## Adjusting biaxial strain in the (0001) plane to set the mean nearest-neighbour distance of MgZnNF (P-6m2)

Target: a mean nearest-neighbour distance of 1.973 Å (tolerance 0.003 Å) for MgZnNF (P-6m2), adjusted through the biaxial strain in the (0001) plane. Method: SevenNet-0, SevenNet. Calculations are available only at -3, -2, -1 and 0 %.

Starting at 0 %, the calculation gives 2.034 Å.
The value obtained so far is too high, and stretching a crystal usually moves its atoms apart. The search therefore moved to -1 %, where the result is 2.014 Å.
The last two results, connected by a straight line, meet the target at about -3.0 %. At -3 %, the closest available setting, the result is 1.973 Å.
This value lies within the tolerance of the target, and the search stops here.